The target is a band gap of 3.7 eV, with a tolerance of 0.1 eV. There are 11 crystals that contain nitrogen to choose from. Each band gap comes from a PBE+D3(BJ) calculation in VASP. Geometries were taken from a PBEsol relaxation done beforehand. Below is the mean atomic mass of each candidate, known before the search.

| candidate | structure | mean atomic mass (u) |
|---|---|---|
| AlIn3N4 | Cm | 53.4 |
| GaIn3SbN3 | Pmm2 | 72.2 |
| Mg2SiSnN4 | I-4 | 31.4 |
| AlN | wurtzite | 20.5 |
| Si5GeN8 | I-4 | 23.2 |
| Ca3AsN | Pnma | 41.8 |
| SiGeN2O | P2_1 | 28.9 |
| GaAl3N4 | P-43m | 25.8 |
| Li2SnN2 | P-3m1 | 32.1 |
| AlIn4N5 | C2/m | 55.6 |
| CdGeN2 | P3m1 | 53.3 |

Among crystals that contain nitrogen, a higher mean atomic mass usually goes with a smaller band gap. The search uses this to pick the next candidate.

First, GaIn3SbN3 is calculated. It gives 0.0 eV. This lies below the target. Next is Li2SnN2, whose mean atomic mass is lower, at 32.1 u. Its result is 2.1 eV. The value falls short of the target. The search moves to a lower mean atomic mass. AlN has 20.5 u and gives 4.2 eV. The last two results, joined by a straight line, suggest a mean atomic mass of about 23.3 u. Si5GeN8 is nearest among those left, at 23.2 u. It gives 3.7 eV. This crystal is the one that was searched for.